Which of 10 films that contain indium has a work function of 4.09 eV, within 0.02 eV? The work function is determined for one candidate at a time with GPAW 26.7.0 using PBEsol. Previous calculations have established the mean nearest-neighbour distance for each candidate, and the table that follows gathers these results.

```
candidate     crystal structure                     film  mean nearest-neighbour distance (Å)
InC(0001)              P6_3/mmc                   10.0 Å                               2.2183
GaIn2(001)               I4/mmm                    6.3 Å                               3.0538
AlInCu3(001)                  –   8 Å, In at the surface                               2.4533
In4Au(100)                 C2/m                   12.1 Å                               2.8817
MgInPb2(100)                  –  11 Å, In at the surface                               3.1675
In2Ag(0001)                   –   7 Å, In at the surface                               2.8521
InAuSn2(110)             P4/mmm                    7.3 Å                               2.9912
InFe(001)                     –   7 Å, Fe at the surface                               2.6137
In3AsP2(100)             I4/mmm                    5.9 Å                               2.6967
Ca2In(010)                 Pnma                    5.3 Å                               3.2309
```

Since earlier results for films that contain indium show that those with a larger mean nearest-neighbour distance mostly have a smaller work function, the mean nearest-neighbour distance of each candidate offered a guide to where its work function would lie.

The search starts with In3AsP2(100), for which the calculation gives 4.67 eV. Because the last value is too high, GaIn2(001) is chosen next for its larger mean nearest-neighbour distance of 3.0538 Å, yielding 4.17 eV. Drawing a straight line through the two most recent results places the target at a mean nearest-neighbour distance of roughly 3.1109 Å, which leads to MgInPb2(100) (3.1675 Å) and a result of 3.99 eV. In this case the search was unsuccessful. Its guiding rule and the data gathered indicate that the wanted crystal would have a mean nearest-neighbour distance between 3.0538 Å and 3.1675 Å. Because no untested candidate lies within that interval, the search stopped at this point, with GaIn2(001)'s value of 4.17 eV as the nearest result.